Screening nitrogen-doped crystals for a required maximum gap near the Fermi level

Among 14 nitrogen-doped crystals, we want the one whose maximum gap near the Fermi level lies within 0.030 eV of 0.453 eV. We calculate the maximum gap near the Fermi level for one candidate at a time with PBE+D3(BJ), using VASP 6.6.1. From earlier calculations, the distance to the site's neighbours of each candidate is already known:

\begin{tabular}{lrrr}
\hline
candidate & crystal structure & defect & mean distance to neighbours (Å) \\
\hline
ZrHf2Se4S2 & Cm & N-doped, cell of 27 atoms & 2.0484 \\
Ga4Se3S & P3m1 & N-doped, cell of 32 atoms & 1.9615 \\
Sn2Se3S & P3m1 & N-doped, cell of 24 atoms & 2.2159 \\
SnSeS & P3m1 & N-doped, cell of 24 atoms & 2.2179 \\
CrO3 & Ama2 & N-doped, cell of 32 atoms & 1.6176 \\
HgS & P3\_221 & N-doped, cell of 24 atoms & 2.1120 \\
Sn2SeS3 & P3m1 & N-doped, cell of 24 atoms & 2.2256 \\
BiSbTe2S & R3m & N-doped, cell of 35 atoms & 2.7771 \\
TiSnS4 & P-3m1 & N-doped, −0.8\% biaxial strain in the (0001) plane, cell of 24 atoms & 1.9381 \\
ZrHfSe2S2 & P3m1 & N-doped, cell of 24 atoms & 2.0673 \\
HgO & Pnma & N-doped, cell of 32 atoms & 2.0699 \\
HfS2 & CdI2 type & N-doped, −1\% biaxial strain in the (0001) plane, cell of 27 atoms & 2.0407 \\
HfSnS4 & P-3m1 & N-doped, cell of 24 atoms & 2.0613 \\
HfSeS & P3m1 & N-doped, cell of 27 atoms & 2.0440 \\
\hline
\end{tabular}

We rely on a trend seen earlier for nitrogen-doped crystals: where the distance to the site's neighbours is larger, the maximum gap near the Fermi level is mostly smaller. This helps decide which candidate comes next. First up is N-doped ZrHfSe2S2, with a calculated maximum gap near the Fermi level of 0.272 eV. That is below the target, so the next candidate should have a smaller distance to the site's neighbours: N-doped TiSnS4, whose distance to the site's neighbours is 1.9381 Å. It gives 0.459 eV. This crystal meets the target of 0.453 eV within the tolerance, so it is the one we were looking for, found after two runs.